The aim is a band gap of 4.89 eV for GaAl3N4 (Pm), within 0.01 eV, and the shear strain between [100] and [010] needed for it is determined by calculation (HSE06+D3(BJ)-ATM, the unnamed code). Relaxation of the crystal structures was carried out earlier with r2SCAN. Only the settings 0, +1.2, +2.4 and +3.6 % are available for the runs.

A first run was made at 0 %, giving 4.93 eV. The first run was made at an end of the available range, and the value obtained was too high. Only settings on one side therefore remain, and +1.2 % is used next. A value of 4.89 eV is obtained. This agrees with the target of 4.89 eV within the tolerance. The search is therefore completed, after two runs.